Pressure as a means to set the band gap of Zr3HfO8 (C2/m)

Using GPAW 26.7.0 with r2SCAN, we search for the pressure that brings the band gap of Zr3HfO8 (C2/m) to 3.999 eV within 0.009 eV. The accessible settings are restricted to 0, 4, 8 and 16 GPa.

A first calculation at 16 GPa yields 4.102 eV. The opening run at an extreme setting came out too high, which leaves settings on one side only. At 8 GPa, the value is 4.025 eV. A straight line through the last two runs reaches the target at about 5.3 GPa. The nearest available setting, 4 GPa, gives 3.982 eV. Settings 4 GPa and 8 GPa are neighbours whose results enclose the target of 3.999 eV. Neither is within tolerance, so no setting qualifies. The closest result, 3.982 eV, comes from 4 GPa. A linear estimate places the target at about 5.6 GPa.